Our aim was to locate the biaxial strain in the (100) plane at which Li2PdO2 (Immm) has a volume per atom of 10.936 Å³, allowing a deviation of 0.020 Å³, and we did this through a series of PBE calculations in VASP. Our runs are restricted to 0, +1, +2 and +3 %, which means any answer must come from among these points.

At 0 %, the first calculation returned 10.627 Å³.

The value obtained so far was too low, and since stretching a crystal usually gives it more volume, the search moved to +1 %, which gave 10.786 Å³.

The last two runs, joined by a straight line, point to about +1.9 %. At +2 %, the nearest setting we could use, the calculation gave 10.947 Å³.

This lies within the tolerance, so the search ended here after three runs.